**Which of the crystals of three elements has the wanted maximum atomic spin moment**

The target is a maximum atomic spin moment of 6.6 μB, within 0.2 μB. There are 13 crystals of three elements to choose from. Each is calculated in turn with PBE+U in VASP.

The volume per atom of every candidate is known from earlier calculations. We list them below.

\begin{tabular}{lrr}
\hline
candidate & structure & volume per atom (Å³) \\
\hline
GdGa8Cu4 & Fmmm & 16.1 \\
MgNi7O8 & P4/mmm & 9.4 \\
Mn3BiF12 & Im-3m & 17.0 \\
Fe2Co3O5 & C2/m & 10.2 \\
Cr2Fe3O8 & Cmce & 11.4 \\
BaGd2Te4 & Pnma & 36.9 \\
Ba3Mn10O17 & R-3m & 13.2 \\
Co2Te3O9 & P6\_3/m & 15.7 \\
Eu5Al2Sb6 & Pbam & 32.4 \\
BaV2O4 & Pca2\_1 & 13.8 \\
Mn2CdO5 & Cmcm & 12.4 \\
ZnNi7O8 & Amm2 & 11.1 \\
EuFe10W2 & Immm & 13.6 \\
\hline
\end{tabular}

Earlier results for crystals of three elements show a trend. Those with a larger volume per atom mostly have a larger maximum atomic spin moment. We use this to guide the choice.

The search begins with Mn3BiF12. Its maximum atomic spin moment is 3.9 μB. Too low. A crystal with a larger volume per atom is next. Eu5Al2Sb6 has 32.4 Å³ and gives 6.7 μB. This crystal is the one we looked for. The search ends here.